This search runs through 12 crystals of space group R3m that contain arsenic, one PBEsol calculation in GPAW at a time, until an effective electron mass of 0.327 mₑ, within 0.020 mₑ, turns up. Earlier work has calculated the band gap for all candidates. The table lists them.

| candidate | band gap (eV) |
|---|---|
| NaAsSe2 | 0.49 |
| Al2Ga2SbAs3 | 0.33 |
| Zr2Co2SbAs | 1.09 |
| Ca3AsPO8 | 4.43 |
| Al3Ga4InAs8 | 0.53 |
| K4BeAsP | 1.04 |
| Mg2AsI | 0.69 |
| K4MgAsP | 0.48 |
| Al3In2SbAs4 | 0.35 |
| K3Li3AsP | 1.05 |
| K4CdAsP | 0.76 |
| NaAsCO | 2.81 |

Earlier results for crystals of space group R3m that contain arsenic show that those with a larger band gap mostly have a larger effective electron mass as well. This trend guides the choice of candidates.

The first candidate is Al3Ga4InAs8, and its effective electron mass comes out at 0.045 mₑ. The result falls short. The next candidate, K3Li3AsP, has a larger band gap of 1.05 eV and yields 0.195 mₑ. A linear estimate places the target at a band gap of about 1.51 eV. The candidate nearest to that is Zr2Co2SbAs, at 1.09 eV, and it gives 1.993 mₑ. Here the trail runs out. To reach 0.327 mₑ, the crystal should have a band gap between 1.05 eV and 1.09 eV, judging by the results so far and the rule that steers the search. None of the remaining candidates lies in that range. The nearest result comes from K3Li3AsP, which reaches 0.195 mₑ.